The task is to find, among 11 films that contain sulfur, a crystal with an electron affinity of 5.12 eV. The tolerance is 0.10 eV. The calculations use PBE in CP2K 2026.2, one candidate at a time. The geometries come from an earlier relaxation with PBEsol, a separate method. We already have the band gap of each candidate from earlier calculations. The values are as follows.

| candidate | crystal structure | film | band gap (eV) |
|---|---|---|---|
| SnSeS(110) | – | 8 Å, S at the surface | 0.687 |
| ZnHgS2(11-20) | P3m1 | 5.9 Å | 1.871 |
| LaAgSO(100) | P4/nmm | 8.1 Å | 1.292 |
| Zn2SeS(11-20) | R3m | 5.8 Å | 2.196 |
| ZnS(110) | zinc blende | 15.1 Å | 2.372 |
| MnCd2S3(010) | Imm2 | 6.0 Å | 0.943 |
| BaCSNCl(010) | P2_1/m | 4.6 Å | 4.153 |
| ZnGa2S4(101) | – | 9 Å, S at the surface | 2.107 |
| ZrS2(001) | P2_1/c | 9.3 Å | 1.075 |
| CsTlP2S6(100) | Imm2 | 10.6 Å | 1.564 |
| CdPbSeS(11-20) | R3m | 4.2 Å | 1.704 |

Among films that contain sulfur, a larger band gap mostly goes with a smaller electron affinity. Earlier results show this. We use it to choose the next candidate.

The search begins with Zn2SeS(11-20), which gives 3.61 eV. The result is too low. The search moves to a smaller band gap. The next candidate is SnSeS(110), at 0.687 eV. It yields 5.23 eV. A linear estimate suggests a band gap of about 0.789 eV. No remaining candidate is closer to this than MnCd2S3(010), at 0.943 eV. The calculation gives 4.01 eV. This search did not find a suitable crystal. For the target of 5.12 eV, the wanted band gap should lie between 0.687 eV and 0.943 eV. This range follows from the results so far and from the rule used in the search. No candidate still to be tried falls in it. The closest result in three runs was 5.23 eV, found for SnSeS(110).